We screen 12 films that contain indium for a surface energy of 0.23 J/m², allowing 0.04 J/m², with sequential PBE calculations in Quantum ESPRESSO 7.5. We list the mean nearest-neighbour distance of all candidates, taken from earlier calculations, in the table below.

```
candidate         crystal structure    film  mean nearest-neighbour distance (Å)
Ba2InBi(110)                   Amm2   5.4 Å                                 3.38
Ga3In2P5(010)                    Cm   6.0 Å                                 2.41
LiInCdNi(110)                 F-43m   4.5 Å                                 2.65
ScInN2(010)                    Cmmm   4.6 Å                                 2.20
InBi(110)               zinc blende   9.7 Å                                 2.95
Sc3InN4(010)                   C2/m   6.5 Å                                 2.09
InTe(001)                 rock salt  12.6 Å                                 3.08
InAlN2(11-20)                  P3m1  10.0 Å                                 1.93
InP(001)                  rock salt  13.8 Å                                 2.73
AlInSe3(10-10)                  R32   3.9 Å                                 2.51
KIn2AgSe2(11-20)              P-3m1   6.1 Å                                 2.83
GaInP2(11-20)                  R-3m   7.6 Å                                 2.46
```

The choice of candidates follows a trend seen in earlier results for films that contain indium. In these, a larger mean nearest-neighbour distance usually comes with a lower surface energy.

The search begins with Ga3In2P5(010), which yields 0.69 J/m². This is too high, so we turn to a crystal with a larger mean nearest-neighbour distance: InP(001), with a mean nearest-neighbour distance of 2.73 Å, gives 0.37 J/m². From a straight line through the two most recent results, the target corresponds to a mean nearest-neighbour distance of about 2.87 Å. The closest remaining crystal is KIn2AgSe2(11-20) (2.83 Å), with a result of 0.24 J/m². The crystal thus meets the target of 0.23 J/m², and no further candidate is needed.